For Ti3Al5 (Pmmm), the biaxial strain in the (001) plane is sought at which its mean nearest-neighbour distance comes to 2.766 Å, within 0.001 Å, by means of MACE-MPA-0 calculations performed with MACE 0.3.16. Calculations are available only at -1.5, 0, +1.5 and +3 %, so the answer can be given only in terms of these settings.

Starting at 0 %, the first run returns 2.760 Å. It is established that stretching a crystal usually moves its atoms apart. As the value found up to this point is too low, the search continued at +1.5 %, where the calculation gave 2.766 Å. With this value inside the tolerance, the search is complete, having taken two runs in total.